This search looked among 8 crystals that contain lanthanum for one with a density of 6.397 g/cm³, within 0.070 g/cm³. Candidates were calculated one after another using PBEsol in the unnamed code. Known values of mean atomic mass for the candidates are listed below.

| candidate | mean atomic mass (u) |
|---|---|
| LaYSc2O6 (P4/mmm) | 41.37 |
| LaCdGe (P6_3mc) | 107.98 |
| LaGaO3 (C2/m) | 51.33 |
| LaScTa2O8 (Cm) | 56.15 |
| La2Y2O (P4/mmm) | 94.33 |
| La3Gd3Ga2O10 (Fmm2) | 66.00 |
| LaAg (CsCl type) | 123.39 |
| LaN (wurtzite) | 76.46 |

Earlier results for crystals that contain lanthanum showed that those with a higher mean atomic mass mostly had a higher density. This guided the choice of candidates.

The first candidate was LaYSc2O6, with a density of 5.387 g/cm³. The value fell short of the target, so the search moved to a higher mean atomic mass, taking LaN (76.46 u). It gave 5.959 g/cm³. The straight line through the two latest results met the target at a mean atomic mass of about 103.33 u, and LaCdGe, at 107.98 u, was the nearest candidate left. It gave 7.268 g/cm³. A straight line through the last two results put the target at a mean atomic mass of about 87.01 u. Of the crystals left, La2Y2O came nearest (94.33 u), and it gave 6.359 g/cm³. This was the crystal that had been looked for, and the search ended after four runs.